Density of Ti2Ta3Nb3C4 (P3m1) as a function of strain along [0001] under uniaxial stress

For Ti2Ta3Nb3C4 (P3m1), the density is to be brought to 9.68 g/cm³ within 0.01 g/cm³ by choosing the strain along [0001] under uniaxial stress. Runs use optB88-vdW in SIESTA. The choice is restricted to -1.5, -1, -0.5 and 0 %.

The search begins at 0 %, which gives 9.65 g/cm³. -1 % is tried next because the value so far is too low and stretching a crystal usually lowers its density. The result is 9.71 g/cm³.

On a linear estimate the target lies at about -0.50 %. The nearest setting that can be used is -0.5 %. It gives 9.68 g/cm³. That is within the tolerance, so the search ends here.